We seek a crystal among 11 point defects in crystals that contain gallium with a change in volume per atom of 1.32 %, within 0.10 %. The change in volume per atom is computed for one candidate at a time. The calculations use PET-MAD-S 1.6+D3(BJ) in UPET 0.3.1. Each candidate's distance to the site's neighbours was calculated before. The values are listed here.

| candidate | crystal structure | defect | mean distance to neighbours (Å) |
|---|---|---|---|
| Al2GaAs2P | P3m1 | Ge-doped, cell of 24 atoms | 2.388 |
| GaInSb2 | C2 | 16.7% Se | 2.690 |
| GaBP2 | R3m | Si-doped, cell of 28 atoms | 2.205 |
| GaAlSb2 | R3m | Ge-doped, cell of 64 atoms | 2.447 |
| Ga3AgAs2Se2 | P-4m2 | In-doped, cell of 32 atoms | 2.595 |
| Ga3As2P | Imm2 | N-doped, cell of 30 atoms | 2.040 |
| Ga2SbP | P-4m2 | Te-doped, cell of 32 atoms | 2.741 |
| Al3Ga4P3N4 | Cm | 12.5% C | 1.962 |
| GaInP2 | R3m | S-doped, cell of 28 atoms | 2.566 |
| Ga2In2AsP3 | Pmm2 | 8.33% Ge | 2.483 |
| GaInSe2 | R3m | Sb-doped, cell of 28 atoms | 2.749 |

Among point defects in crystals that contain gallium, a larger distance to the site's neighbours mostly goes with a larger change in volume per atom. Earlier results show this. We use it to pick the next candidate.

1. Ga2In2AsP3 with 8.33% Ge is calculated first. Its change in volume per atom is 0.85 %.
2. Too low. The next candidate needs a larger distance to the site's neighbours. We take S-doped GaInP2, at 2.566 Å. The result is 0.59 %.
3. S-doped GaInP2 breaks the rule of thumb. Its result moved away from the target. The distance to the site's neighbours does not settle the matter alone. We keep searching. To raise the result, the search moves to a larger distance to the site's neighbours, selecting GaInSb2 with 16.7% Se (2.690 Å). The value obtained is −1.07 %.
4. The value for GaInSb2 with 16.7% Se moved further from the target. The tendency with distance to the site's neighbours does not hold here. The search proceeds. Since the value is too low, Sb-doped GaInSe2 is calculated next for its larger distance to the site's neighbours of 2.749 Å. The result is 1.35 %.

That is the crystal we wanted. The search took four runs.